**Search over pressure for a target minimum direct gap of AlBN2 (Amm2)**

For AlBN2 (Amm2), the pressure is sought at which the minimum direct gap equals 4.08 eV to within 0.01 eV. The runs were made in the unnamed plane-wave code with HSE06. Prior to these calculations, all structures were relaxed with rVV10. The runs are limited to 0, 0.5, 1 and 1.5 GPa, and no other settings can be calculated.

A first run was made at 1 GPa, giving 4.05 eV.

A second run at 0 GPa was needed, because the value was too low and one run alone gives no direction. It yielded 3.99 eV.

The linear estimate based on the last two runs is about 1.50 GPa. Since 1.5 GPa is the nearest available setting, it was chosen, giving 4.08 eV.

As the target is reached within the tolerance, the search is stopped. Three runs were made in all.